The question here is which share of Al replaced by In gives AlBN2 (P3m1) a lattice parameter a of 2.93 Å, within 0.01 Å, and we settled it with PET-MAD-S 1.6 calculations in UPET. The available runs are restricted to 0, 33.3, 66.7 and 100 %, and intermediate settings were not computed.

Starting at 100 %, we obtain 3.08 Å.

With the first run at an extreme setting giving too high a value, there was only one way to go, and 33.3 % was run next, giving 2.93 Å. That is close enough to the target, 2.93 Å, and the search stops here after two runs.